Task: find the strain along [1-100] under uniaxial stress at which the mean nearest-neighbour distance of WMoTeSe3 (P3m1) reaches 2.559 Å, within 0.001 Å. Each run calculates the mean nearest-neighbour distance with SevenNet-l3i5+D3(BJ) in SevenNet 0.13.0. Each run must use one of the following settings: -4.5, -3, -1.5 and 0 %.

Starting at 0 %, the result is 2.572 Å.

It is known that stretching a crystal usually moves its atoms apart. As the value so far is too high, −3 % is chosen next and yields 2.559 Å.

This meets the target 2.559 Å within the tolerance. The search ends here, after two runs.